The question is which thickness of a film with (110) faces brings the minimum direct gap of CdS (zinc blende) to 2.03 eV, within 0.01 eV. Calculations with SCAN in VASP 6.6.1 answer it. Before these calculations, all structures had been relaxed with r2SCAN. Runs are available only at 6.2, 8.2, 10.3 and 12.4 Å.

Starting at 12.4 Å, the calculation gives 1.86 eV. The first run used the setting at one end of the range, and its value came out too low. That leaves only the settings on one side, so 10.3 Å is tried next. It gives 1.93 eV. Right direction, too short a step. The next run, at 6.2 Å, gives 2.11 eV. The results at 6.2 Å and 10.3 Å enclose the target, so 8.2 Å, which lies between them, is tried next. Result: 2.04 eV. The target is 2.03 eV, and this result is within tolerance. The search ends after four runs.